Searching among point defects in crystals that contain tin for a particular maximum gap near the Fermi level

The task: find among 10 point defects in crystals that contain tin one whose maximum gap near the Fermi level is 0.549 eV, within 0.100 eV. I worked through the candidates one at a time with PBE in the unnamed plane-wave code. Here is the distance to the site's neighbours of each candidate, as found in earlier calculations.

```
candidate   crystal structure                                                              defect  mean distance to neighbours (Å)
ZrPdSn           half-Heusler                                           P-doped, cell of 24 atoms                            2.656
Cs2SnI3Br3               Fmm2                                          Se-doped, cell of 36 atoms                            2.563
CdSnF6                    R-3  Sb-doped, +3% biaxial strain in the (0001) plane, cell of 32 atoms                            2.044
MgZnSn4O10               Amm2                                          In-doped, cell of 48 atoms                            2.189
Hf2TiSnO8                  P2                                           H-doped, cell of 48 atoms                            2.184
SnSiO4                   Cmmm                                          Ga-doped, cell of 24 atoms                            2.001
SnPbTeS                   R3m                                          As-doped, cell of 28 atoms                            3.011
SnPbSeS                   R3m                                                             14.3% N                            2.844
SiGeSnN4                   Pm                                           V-doped, cell of 28 atoms                            1.869
SiSn                      R3m                                           B-doped, cell of 30 atoms                            2.334
```

For point defects in crystals that contain tin, earlier results show a clear tendency: a larger distance to the site's neighbours mostly comes with a smaller maximum gap near the Fermi level. I let this guide the choice. I started with As-doped SnPbTeS, which gives 0.250 eV. Since the value is too low, I chose SnPbSeS with 14.3% N, with a distance to the site's neighbours of 2.844 Å, which is smaller. The result is 0.269 eV. The result is below the target, so I picked P-doped ZrPdSn, whose distance to the site's neighbours is smaller at 2.656 Å. It gives 0.488 eV. That meets the target of 0.549 eV, so this crystal is the one.